The task is to find, among 9 crystals that contain caesium, one whose effective electron mass is 0.573 mₑ within 0.010 mₑ. Candidates are calculated one by one with LDA, using GPAW 26.7.0. For the structures themselves, a prior relaxation with PBEsol was used. For every candidate the band gap is already known from earlier calculations. The table below collects these values.

| candidate | band gap (eV) |
|---|---|
| CsRbMg2F6 (P4/mmm) | 6.86 |
| CsLiSe2 (P6_3/mmc) | 0.95 |
| Cs2TeCl6 (Fm-3m) | 2.48 |
| Cs4HgP2 (R-3m) | 0.64 |
| CsPTeH2O3 (Cm) | 2.55 |
| Cs2AgPCl6 (Fm-3m) | 0.64 |
| Cs4GeSnCl12 (R-3m) | 2.15 |
| CsRbNaYCl6 (F-43m) | 4.91 |
| CsKPt4Se6 (R3m) | 0.90 |

For crystals that contain caesium, earlier results link a larger band gap to a larger effective electron mass in most cases. The choice of the next candidate follows this rule.

The first candidate is Cs4HgP2, whose effective electron mass comes out at 0.290 mₑ. Being too low, the value points to a larger band gap. Accordingly, CsRbNaYCl6 (4.91 eV) is calculated next, giving 0.841 mₑ. Fitting a straight line to the last two results gives about 2.83 eV as the band gap for the target. With 2.55 eV, CsPTeH2O3 is the nearest candidate left, and it comes out at 0.619 mₑ. Drawing a straight line through the last two points, one expects the target at a band gap of roughly 2.06 eV. The nearest remaining crystal is Cs4GeSnCl12, with 2.15 eV, which yields 0.572 mₑ. The crystal sought is therefore this one, found within the tolerance of the target after four runs.